The pressure at which the lattice parameter b of Al12CuRu (Amm2) reaches 7.522 Å, within 0.008 Å, was determined from PBE calculations performed with VASP. Only the settings 0, 2.5, 5 and 10 GPa could be sampled in the calculations.

A value of 7.540 Å resulted from the initial run at 0 GPa. The value obtained so far was too high. Since pressure usually shortens the lattice parameters, the search moved to 5 GPa, which gave 7.455 Å.

The target lies between the results at 0 GPa and 5 GPa, so 2.5 GPa was chosen next. It gave 7.500 Å. The search ends without a suitable setting. The target of 7.522 Å lies between the results for the neighbouring settings 0 GPa and 2.5 GPa, but neither of them is within the tolerance. The closest result, 7.540 Å, is obtained with 0 GPa. Linear interpolation between the two results places the target at approximately 1.1 GPa.

A complete list of the runs, given in the order of execution, is provided in the table below.

| pressure (GPa) | b (Å) |
|---|---|
| 0 | 7.540 |
| 5 | 7.455 |
| 2.5 | 7.500 |